Among 9 germanium-doped crystals, one with a substitution energy of 2.701 eV within 0.090 eV is sought. PET-OMat-S calculations in UPET treat one candidate at a time.

Known change in volume per atom of the candidates, from earlier calculations:

| candidate | crystal structure | defect | change in volume (%) |
|---|---|---|---|
| Al3SbAsP | P3m1 | Ge-doped, +2.4% biaxial strain in the (0001) plane, cell of 24 atoms | -0.3 |
| Al5InSb6 | Pm | Ge-doped, cell of 24 atoms | -1.7 |
| AlCuS2 | I-42d | Ge-doped, cell of 32 atoms | 1.4 |
| AlN | zinc blende | Ge-doped, cell of 54 atoms | -0.1 |
| CuInS2 | P6_3/mmc | Ge-doped, cell of 32 atoms | -0.8 |
| Li2PNO2 | Cmc2_1 | Ge-doped, cell of 36 atoms | 3.7 |
| Ga3As2P | Cm | Ge-doped, cell of 36 atoms | 0.8 |
| P3N5 | Imm2 | Ge-doped, cell of 32 atoms | 1.7 |
| Ti3IrSi4 | Pm | Ge-doped, cell of 32 atoms | 0.6 |

Within germanium-doped crystals, earlier data link a larger change in volume per atom with a higher substitution energy in most cases. This guides the choice, and the rule is not applied beyond germanium-doped crystals. The search begins with Ge-doped Li2PNO2, whose substitution energy comes out at 3.784 eV. Above target, so a smaller change in volume per atom is needed. Ge-doped P3N5, at 1.7 %, gives 2.857 eV. The last two results, joined by a straight line, point to a change in volume per atom of about 1.4 %. Of the remaining crystals, Ge-doped AlCuS2 (1.4 %) is nearest, with 2.728 eV. The value lies within the tolerance, so this crystal is the answer to the search.